Task: find the pressure that gives Co2Si (P6_3/mmc) a density of 7.944 g/cm³, within 0.020 g/cm³. The answer comes from PBEsol calculations done in VASP. Only 0, 4, 8 and 16 GPa are possible as settings for the runs.

The first run, at 16 GPa, gives 8.280 g/cm³. The current result is too high, and pressure raises the density. The search therefore continues with 4 GPa, which gives 7.956 g/cm³. That meets the target within the tolerance, so the search finishes with two runs.